Which of 10 crystals of four elements has an effective electron mass of 0.182 mₑ, within 0.010 mₑ? The effective electron mass is calculated for one candidate at a time with mBJ in VASP. The structures were not relaxed with the method used here. They were relaxed with r2SCAN first.

For each candidate, the band gap is already known from earlier calculations. The values follow.

```json
[
  {"candidate": "Sc2In2BN5 (R3m)", "band gap (eV)": 1.857},
  {"candidate": "Ca2ZrSnO6 (I4/m)", "band gap (eV)": 5.251},
  {"candidate": "AlIn3Sb2P2 (Cmm2)", "band gap (eV)": 0.725},
  {"candidate": "Sc2InBN4 (P3m1)", "band gap (eV)": 1.701},
  {"candidate": "MgHfIn2O6 (P-3m1)", "band gap (eV)": 2.984},
  {"candidate": "AlGa3Cd2S8 (C2)", "band gap (eV)": 3.630},
  {"candidate": "Mg2Zn5CdO8 (Pm)", "band gap (eV)": 2.541},
  {"candidate": "Sc3Al2GaN6 (Pmm2)", "band gap (eV)": 1.913},
  {"candidate": "Mg2GeSnO6 (R3)", "band gap (eV)": 5.117},
  {"candidate": "Cd4Te2SeS (P3m1)", "band gap (eV)": 1.335}
]
```

Among crystals of four elements, those with a larger band gap mostly have a larger effective electron mass. Earlier results show this. The search uses it.

The first candidate is Mg2Zn5CdO8. Its effective electron mass comes out at 0.381 mₑ.

The result is above the target, so a crystal with a smaller band gap comes next. This is AlIn3Sb2P2, with 0.725 eV. Its result is 0.102 mₑ.

A linear estimate from the last two results gives a band gap of about 1.246 eV. The nearest remaining candidate is Cd4Te2SeS, with 1.335 eV. Its result is 0.183 mₑ.

This is the crystal that was sought. The search ends.